**Searching films with (110) faces for a target ionisation energy**

We are looking among 14 films with (110) faces for one with an ionisation energy of 4.728 eV, give or take 0.100 eV. Candidates are calculated one by one with PBEsol in the unnamed code.

Here is the mean nearest-neighbour distance of each candidate, taken from earlier calculations:

```
candidate       crystal structure                    film  mean nearest-neighbour distance (Å)
In2Ge2O7(110)                C2/m                   5.2 Å                                 1.83
Mg3Zn2O5(110)              I4/mmm                   4.2 Å                                 2.10
Cd2TeS(110)                     –   9 Å, S at the surface                                 2.58
GaAlSb2(110)                I-42d                  13.0 Å                                 2.64
CdGeAs2(110)                I-42d                  12.6 Å                                 2.47
SiGeO4(110)                I4_1md                   6.5 Å                                 1.76
Sn3Se3S2O(110)                  –   8 Å, O at the surface                                 2.41
TlBi(110)             zinc blende                   4.8 Å                                 2.94
ScNiSb(110)          half-Heusler                  14.9 Å                                 2.55
HfCu2Se3(110)                C2/m                  11.2 Å                                 2.39
Zn2CuGeO4(110)                  –  8 Å, Ge at the surface                                 1.89
AgGaS2(110)                 I-42d                  10.0 Å                                 2.30
PbSe(110)               rock salt                   4.4 Å                                 2.82
TaCrO4(110)                I4_1md                   9.3 Å                                 1.90
```

Earlier results for films with (110) faces show that a larger mean nearest-neighbour distance mostly goes with a lower ionisation energy. We use that to guide the choice. The first candidate is Sn3Se3S2O(110), and its ionisation energy comes out at 5.835 eV. The result is above target, so a larger mean nearest-neighbour distance is called for. PbSe(110) has 2.82 Å and comes out at 4.820 eV. That matches the target of 4.728 eV, and the search ends with this crystal.